For YVCoAu (Amm2), the pressure is sought at which the density comes to 9.47 g/cm³, with a tolerance of 0.04 g/cm³. The runs are PBEsol calculations performed in SIESTA. The set of settings at which runs are possible is limited to 0, 2.5, 5 and 10 GPa.

The first run, at 10 GPa, gives 9.82 g/cm³. The current value is too high. It is known that pressure raises the density. The search therefore moves to 2.5 GPa, which yields 9.24 g/cm³. The straight line through the two most recent results meets the target at roughly 5.5 GPa. At 5 GPa, the nearest setting that can be used, the calculation gives 9.45 g/cm³. This value meets the target of 9.47 g/cm³ within the tolerance, and no further run is needed.